Finding the biaxial strain in the (001) plane that gives NiSi (P2_13) a set volume per atom

Target: a volume per atom of 11.58 Å³ for NiSi (P2_13), within 0.01 Å³. Calculations with PET-OMat-S in UPET search over biaxial strain in the (001) plane. Runs can be made at -1, 0, +1 and +2 % and at no other settings.

The first run, at 0 %, gives 11.43 Å³.

It is known that stretching a crystal usually gives it more volume. With the current value too low, the next setting is +1 %, giving 11.50 Å³.

The last two runs, joined by a straight line, point to about +2.1 %. +2 % is the closest available and gives 11.58 Å³.

That meets the target of 11.58 Å³ within tolerance. The search stops here, after three runs.